At what pressure does the minimum direct gap of Si3Ge3N8 (Cc) reach 3.81 eV within 0.04 eV? Runs with PBE in VASP 6.6.1 settle this. Calculations are available only at 0, 5, 10 and 20 GPa, so the answer must be chosen from these settings.

Starting at 0 GPa gives 3.32 eV. The opening run, at the outermost setting, returned a value that is too low. The remaining candidates all lie on one side of it, so 5 GPa follows, with a result of 3.57 eV. A straight line through the last two runs reaches the target near 9.8 GPa. The nearest available setting, 10 GPa, gives 3.79 eV. The result is within the tolerance, which ends the search after three runs.

For reference, the runs described above are listed below in the order of execution.

| pressure (GPa) | minimum direct gap (eV) |
|---|---|
| 0 | 3.32 |
| 5 | 3.57 |
| 10 | 3.79 |